At which share of Ge replaced by C does the transverse speed of sound of Si4Ge5Sn (Cm) come to 4.845 km/s? The answer is found by calculations with PET-OMAD-S in UPET 0.3.1. A deviation of up to 0.100 km/s is accepted. Calculations are restricted to the settings 20, 60, 80 and 100 %.

The search starts at 20 %. The result is 3.152 km/s. An extreme setting was used first. Its result is too low. This leaves the settings on one side only. The workflow selects 60 % from them and obtains 4.084 km/s. A straight line through the last two runs reaches the target at about 93 %. The nearest available setting is 100 %. The run at 100 % gives 5.804 km/s. The last two results define a straight line. This line meets the target at about 78 %. The next run uses the nearest setting, 80 %, and gives 4.870 km/s. This meets the tolerance. The workflow ends the search.